### The band gap of Mg2SeS (R-3m) as a function of share of S replaced by Te

Calculations with PBEsol in VASP are used to answer one question: at which share of S replaced by Te does Mg2SeS (R-3m) reach a band gap of 0.586 eV, within 0.060 eV? Not every setting can be computed. The runs are limited to 0, 25, 50, 75 and 100 %.

The search begins at 100 %, and this run gives 0.458 eV. The opening run, at one extreme of the settings, fell short of the target. Because of this, only settings on one side are left. We try 75 % next and obtain 0.611 eV. This meets the target of 0.586 eV within the tolerance. The search took two runs.